One at a time, candidates from 8 films that contain nitrogen are calculated with PBE+D3 in VASP 6.6.1, until one shows an electron affinity of 5.6 eV within 0.1 eV. The crystal structures had been relaxed with PBE before these calculations. The following values of band gap come from earlier calculations on the candidates.

\begin{tabular}{lrrr}
\hline
candidate & crystal structure & film & band gap (eV) \\
\hline
InAlN2(11-20) & P3m1 & 10.0 Å & 1.0 \\
SiGeN2O(010) & Cm & 4.5 Å & 0.7 \\
AlGaIn3As3N2(010) & Cm & 7.8 Å & 0.7 \\
Si2GeN4(010) & P2\_1/m & 6.0 Å & 1.5 \\
ZnSiN2(11-20) & R3m & 9.3 Å & 1.1 \\
Si3N4(0001) & P6\_3/m & 7.3 Å & 1.8 \\
MgGeN2(11-20) & P3m1 & 6.5 Å & 1.0 \\
Sn3N4(0001) & P6\_3/m & 6.9 Å & 0.2 \\
\hline
\end{tabular}

Earlier results for films that contain nitrogen show that those with a larger band gap mostly have a smaller electron affinity. This guides the choice of the next candidate.

The first candidate is Si2GeN4(010), with an electron affinity of 4.7 eV. The result is below the target. The next candidate, SiGeN2O(010), has a smaller band gap of 0.7 eV and gives 5.6 eV. This crystal is the one that was looked for, so the search ends after two runs.